Candidate search for a given minimum direct gap among crystals that contain boron

Which of 10 crystals that contain boron has a minimum direct gap of 2.751 eV, within 0.100 eV? The minimum direct gap is calculated with rev-vdW-DF2 in VASP 6.6.1 for one candidate at a time. Earlier calculations give the following values of volume per atom for the candidates.

| candidate | structure | volume per atom (Å³) |
|---|---|---|
| AlB3AsN3 | Imm2 | 11.79 |
| AlB2N3 | R-3c | 10.32 |
| GaB3P2N2 | R3m | 10.33 |
| GaB3AsN3 | Cm | 12.14 |
| BP | wurtzite | 11.69 |
| InBAsN | Amm2 | 19.79 |
| MgB2H8 | P-3m1 | 9.06 |
| BP | P-6m2 | 15.96 |
| InBN2 | P-62m | 12.42 |
| AlB3PN3 | P-6m2 | 13.08 |

Among crystals that contain boron, a larger volume per atom mostly goes with a smaller minimum direct gap, according to earlier results. The search uses this.

The search begins with InBAsN, which gives 0.755 eV. That is too low. Next comes a crystal with a smaller volume per atom: BP (P-6m2), at 15.96 Å³. It gives 0.802 eV. The value is too low. BP (wurtzite), with a smaller volume per atom of 11.69 Å³, comes next and gives 2.787 eV. This crystal matches the target of 2.751 eV. The search ends after three runs.